# Among crystals that contain ruthenium, one crystal with the wanted density of states near the Fermi level

This search covers 9 crystals that contain ruthenium. The target is a density of states near the Fermi level of 0.521 states/eV per atom, within 0.040 states/eV per atom, calculated with PW91 in SIESTA 5.4.2 for one candidate at a time. For all candidates the mean atomic mass is known in advance, as listed here.

| candidate | mean atomic mass (u) |
|---|---|
| TaRu3 (Cu3Au type) | 121.04 |
| Al3Cu2Ru5 (P2/m) | 71.34 |
| NbRu6Mo (P4/mmm) | 99.41 |
| CuRu2 (CdI2 type) | 88.56 |
| TiRu (CsCl type) | 74.47 |
| NbRu (R-3m) | 96.99 |
| IrRu2 (CdI2 type) | 131.45 |
| Sr2TiRuS6 (I4/m) | 51.65 |
| Sr2NbRuO6 (P4/mmm) | 46.52 |

The choice is guided by earlier results for crystals that contain ruthenium: in these, a higher mean atomic mass mostly accompanies a higher density of states near the Fermi level. For the first candidate, Al3Cu2Ru5, the density of states near the Fermi level is found to be 1.100 states/eV per atom. This is too high, so a crystal with a lower mean atomic mass is taken next: Sr2NbRuO6, whose mean atomic mass is 46.52 u. It gives 0.248 states/eV per atom. From a straight line through the last two points, a mean atomic mass of about 54.47 u is expected to meet the target. Sr2TiRuS6 comes closest at 51.65 u and gives 0.292 states/eV per atom. The search ends here without a match. On the results so far and the rule guiding the search, the sought crystal should have a mean atomic mass between 51.65 u and 71.34 u, but none of the untried candidates falls in that range. The nearest result was that of Sr2TiRuS6, at 0.292 states/eV per atom.